Target: a transverse speed of sound of 3.41 km/s within 0.10 km/s, among 12 crystals of space group Fm-3m. Each candidate is calculated in turn with r2SCAN in VASP.

For each candidate, the mean nearest-neighbour distance from earlier calculations is as follows.

| candidate | mean nearest-neighbour distance (Å) |
|---|---|
| Sr2NbAlO6 | 2.0873 |
| V3Mo | 2.6197 |
| W3Mo | 2.7437 |
| Sr6BiPN2 | 2.7872 |
| Ba2YNbO6 | 2.2188 |
| BaCaNb2O6 | 2.1933 |
| Cs2PdF6 | 2.2068 |
| Rb2PbCl6 | 2.7818 |
| Ba2GaOsO6 | 2.1630 |
| Sr6BiAsN2 | 2.7965 |
| Ni7Cu | 2.4669 |
| Sr6BiSbN2 | 2.8220 |

In earlier results for crystals of space group Fm-3m, the transverse speed of sound is mostly lower where the mean nearest-neighbour distance is larger. Candidates are chosen accordingly.

1. V3Mo comes first and gives 2.06 km/s.
2. To bring the value up, Cs2PdF6 with a smaller mean nearest-neighbour distance (2.2068 Å) is calculated next: 1.33 km/s.
3. The result for Cs2PdF6 moved away from the target, against the rule of thumb, so mean nearest-neighbour distance is not all that counts. The search goes on. Since the value is too low, the search moves to a smaller mean nearest-neighbour distance: Ba2GaOsO6 (2.1630 Å), giving 3.35 km/s.

The result is within the tolerance, and this crystal is the one sought.